### Search for an elastic constant C12 target among crystals that contain gallium

Among 14 crystals that contain gallium, a crystal is sought whose elastic constant C12 is 151.40 GPa ± 5.00 GPa. Candidates are calculated one by one with PBE in the unnamed code.

The formation energy of each candidate is known from earlier calculations and is listed below.

\begin{tabular}{lrr}
\hline
candidate & structure & formation energy (eV/atom) \\
\hline
Mn3GaC & Pm-3m & -0.1643 \\
LuSc3Al2Ga2O12 & R3 & -2.9041 \\
LuGaO3 & R3c & -2.6040 \\
Sc3Ga5N8 & P3m1 & -0.8330 \\
Ti2GaNi2P & R3m & -0.7115 \\
GaInO3 & R32 & -1.6210 \\
GaIn4Bi5 & I-4m2 & 0.0163 \\
Ga2S3 & R-3c & -0.5029 \\
Al3GaIn2Sb6 & P3m1 & -0.1253 \\
GaInHgTe4 & I-4 & -0.2993 \\
GaP & wurtzite & -0.4245 \\
Y2ScGaN4 & I4/mmm & -1.1532 \\
GaIn4P5 & I-4m2 & -0.2637 \\
GaIn4Sb5 & R3m & -0.1173 \\
\hline
\end{tabular}

The choice is guided by earlier results for crystals that contain gallium, in which a higher formation energy was mostly accompanied by a lower elastic constant C12.

1. The first run, on Al3GaIn2Sb6, yields 29.93 GPa.
2. The value is below the target, which calls for a lower formation energy. LuGaO3, at -2.6040 eV/atom, gives 143.14 GPa.
3. A linear estimate gives about -2.7849 eV/atom for the formation energy required. Among the candidates not yet calculated, LuSc3Al2Ga2O12 is closest at -2.9041 eV/atom. Its result is 155.87 GPa.

This crystal is the one sought, and the search ends after three runs.